We searched 10 crystals of space group P31m that contain selenium for an effective hole mass of 0.231 mₑ within 0.008 mₑ, running PBE+D3(BJ) in VASP on one candidate at a time. The band gap of each candidate was known from earlier calculations:

\begin{tabular}{lr}
\hline
candidate & band gap (eV) \\
\hline
Al2Ga9InSe3S9 & 1.432 \\
AlGa2In9Se12 & 0.459 \\
Ga12TeSe6S5 & 1.004 \\
Al4Te2SeS & 0.870 \\
AlGa9In2Se12 & 0.820 \\
Ga6In6Te2Se9S & 0.356 \\
Mg3Zn2CdSe3S3 & 1.845 \\
Ga6In6TeSe5S6 & 0.503 \\
Al2Ga9InSe12 & 0.978 \\
Al2GaIn9Se12 & 0.578 \\
\hline
\end{tabular}

In earlier results for crystals of space group P31m that contain selenium, the effective hole mass was mostly larger when the band gap was larger. The candidates were chosen with this in mind.

First, Al4Te2SeS was calculated and gave 0.336 mₑ. This was too high, so the next candidate had a smaller band gap: Ga6In6Te2Se9S, at 0.356 eV. It gave 0.139 mₑ. A linear estimate from the last two results gave a band gap of about 0.596 eV. The closest remaining candidate was Al2GaIn9Se12 (0.578 eV), which gave 0.183 mₑ. The linear estimate pointed to a band gap of about 0.820 eV. Among the remaining candidates, AlGa9In2Se12 was nearest with 0.820 eV, and it gave 0.232 mₑ. This was the crystal the search had been looking for, found after four runs.